**Matching a required elastic constant C44 within crystals of space group R3m**

Goal: among 11 crystals of space group R3m, find one with an elastic constant C44 of 33.83 GPa within 3.00 GPa. The elastic constant C44 is computed with vdW-DF-C09 in SIESTA for one candidate after another.

For each candidate, the volume per atom is known from earlier calculations:

| candidate | volume per atom (Å³) |
|---|---|
| CdPbSeS | 24.281 |
| BiSb | 33.103 |
| GaAlAs2 | 23.285 |
| GaAlSb2 | 29.458 |
| Al2PN | 15.291 |
| GaBP2 | 16.026 |
| ZnSiN2 | 10.562 |
| Al2TeSe | 28.028 |
| Zn2AsI | 26.104 |
| GaSbTe2Se | 27.554 |
| InBSbP | 22.118 |

Earlier results for crystals of space group R3m show that those with a larger volume per atom mostly have a lower elastic constant C44. This relation guides the choice among the candidates.

The first calculation, for CdPbSeS, gives an elastic constant C44 of 29.60 GPa. The value lies below the target, which points to a smaller volume per atom. The next candidate is GaAlAs2, with 23.285 Å³, and it yields 34.89 GPa. That is within tolerance of the target, so this is the crystal the search was for.